The question is which of 14 films that contain copper has a density of states near the Fermi level of 0.246 states/eV per atom, within 0.030 states/eV per atom. We calculate the density of states near the Fermi level for one candidate at a time, with WC in SIESTA 5.4.2.

For each candidate, the mean nearest-neighbour distance is known from previous calculations, as listed here.

```
candidate,crystal structure,film,mean nearest-neighbour distance (Å)
CuO(101),P4_2/mmc,7.7 Å,1.87
Cu3AuPt(001),–,"13 Å, Au at the surface",2.56
CuAuSn2(10-10),P-3m1,14.7 Å,2.65
NiCu(110),P4/mmm,10.5 Å,2.44
Mg3Cu2O5(001),–,"10 Å, Cu at the surface",2.11
Al4CuPt(100),I422,12.2 Å,2.52
NiCu3Pt(001),–,"13 Å, Ni at the surface",2.46
ZrCuSiP(100),P4/nmm,5.3 Å,2.45
CuBi(11-20),NiAs type,4.4 Å,2.59
Mg3ZnCu2O6(100),–,"13 Å, Cu at the surface",2.11
Cu2SnTe3(010),Imm2,12.9 Å,2.58
Cu3AgPt(001),–,"13 Å, Ag at the surface",2.56
Cu4Pt(001),–,"13 Å, Cu at the surface",2.50
Cu3Sn(100),Pmmn,4.3 Å,2.57
```

To guide the choice, we rely on a trend seen in earlier results for films that contain copper: where the mean nearest-neighbour distance is larger, the density of states near the Fermi level is mostly lower.

We begin with Cu3AuPt(001). Result: 0.406 states/eV per atom.

The value exceeds the target. A candidate with a larger mean nearest-neighbour distance is CuBi(11-20) (2.59 Å), and its result is 0.259 states/eV per atom.

This crystal is therefore the one we were looking for, and the search ends after two runs.